Target mean nearest-neighbour distance of Sn3Pb5Se8 (P2/m) by varying the biaxial strain in the (001) plane

Using CP2K 2026.2 and optB88-vdW, we sought the biaxial strain in the (001) plane at which the mean nearest-neighbour distance of Sn3Pb5Se8 (P2/m) comes to 3.0813 Å, with a tolerance of 0.0020 Å. The calculations are limited to -2, -1, 0, +1 and +2 %.

A first calculation at 0 % yields 3.0873 Å. The current value is too high. Stretching a crystal usually moves its atoms apart, so -2 % is the next choice, and it gives 3.0650 Å. From a straight line through the last two runs, the estimate is -0.5 %. The run at -1 %, nearest to it, gives 3.0799 Å. That matches 3.0813 Å within tolerance, so the search stops here, after three runs.